**Adjustment of the pressure to reach a chosen lattice parameter c for SiCO4 (Cmmm)**

This workflow searches for the pressure that brings the lattice parameter c of SiCO4 (Cmmm) to 2.410 Å (tolerance 0.001 Å). Each run is a PBE+D3(BJ) calculation in Quantum ESPRESSO 7.5. Only the settings 0, 1, 2 and 3 GPa are available for runs in this workflow.

We start at 2 GPa, which gives 2.415 Å.

Too high. A single run cannot indicate the direction of change, so we try 3 GPa next, which gives 2.420 Å.

Drawing a straight line through the two most recent points suggests about 1.0 GPa. The closest setting that can be used is 1 GPa, yielding 2.410 Å.

As this falls within the tolerance, the search is complete after three runs.